Question: which of 11 crystals that contain phosphorus has a Young's modulus of 100.95 GPa, within 4.00 GPa? The Young's modulus is calculated for one candidate at a time with r2SCAN+D3(BJ) in GPAW.

Known mean nearest-neighbour distance per candidate, taken from previous calculations:

| candidate | mean nearest-neighbour distance (Å) |
|---|---|
| GaIn3Sb2P2 (Amm2) | 2.559 |
| Al3As2P (P3m1) | 2.405 |
| LiPSe2 (Cc) | 2.375 |
| LiPSe2 (C2/m) | 2.383 |
| AlGaSbP (Pmm2) | 2.458 |
| GaAlP2 (P-4m2) | 2.361 |
| AlGaInP3 (P3m1) | 2.387 |
| BP (wurtzite) | 1.952 |
| InP (wurtzite) | 2.541 |
| Al3BAs2P2 (P3m1) | 2.249 |
| PI3 (P6_3) | 2.485 |

Earlier results for crystals that contain phosphorus show that a larger mean nearest-neighbour distance mostly goes with a lower Young's modulus. This guides the choice of the next candidate.

1. First candidate: Al3As2P, with a Young's modulus of 118.87 GPa.
2. A larger mean nearest-neighbour distance should lower the result. Candidate AlGaSbP (2.458 Å) gives 105.57 GPa.
3. A straight line through the last two results puts the target at a mean nearest-neighbour distance of about 2.476 Å. Nearest among those left: PI3 (2.485 Å), giving 13.26 GPa.

End of search, three runs in total. By the results and the rule used to choose candidates, the mean nearest-neighbour distance sought lies between 2.458 Å and 2.485 Å. No untried candidate has a mean nearest-neighbour distance in this window. Closest: AlGaSbP, with 105.57 GPa.